Searching crystals that contain aluminium for a target minimum direct gap

The task: find one of 9 crystals that contain aluminium whose minimum direct gap is 0.81 eV, within 0.07 eV. We calculate candidates one by one with PBE+D3(BJ) in CP2K.

We already know the volume per atom of every candidate from earlier calculations. Here they are.

| candidate | structure | volume per atom (Å³) |
|---|---|---|
| LaAlS3 | I-4m2 | 25.507 |
| AlAsO4 | P3_221 | 13.419 |
| Al4As3P | I-42m | 22.156 |
| Al4C3 | R-3m | 11.264 |
| LaAlTe3 | P3m1 | 35.035 |
| Al4AsP3 | P-43m | 20.886 |
| Al2InAs3 | P3m1 | 24.768 |
| AlGa2Sb3 | P6_3mc | 29.230 |
| AlGa2In2P5 | R3m | 22.462 |

For crystals that contain aluminium, earlier results link the two properties: when the volume per atom is larger, the minimum direct gap is mostly smaller. We choose candidates with this in mind.

We start with Al4AsP3. The result is 1.35 eV.

The result lies above the target. The next candidate needs a larger volume per atom. We take LaAlS3 (25.507 Å³) and get 0.29 eV.

A straight line through the last two results puts the target at a volume per atom of about 23.240 Å³. AlGa2In2P5 comes nearest among those left, with 22.462 Å³. It gives 0.85 eV.

This crystal meets the target. No further calculation is needed.